The goal here is to find the share of Si replaced by Sn at which Si3Ge3N8 (Pm) has a volume per atom of 11.395 Å³, within 0.100 Å³. We answer this with PBEsol, using VASP. Calculations are available at 0, 33.3, 66.7 and 100 % and at no other settings.

The search begins with a run at 66.7 %, which gives 13.337 Å³.

We are above the target, but one run cannot tell us the direction. A second run at 100 % gives 14.361 Å³.

Following a straight line through the last two points, the target should lie near 4 %. So the next run is at 0 %, the closest setting, and gives 11.381 Å³.

Since this is close enough to 11.395 Å³, the search is complete.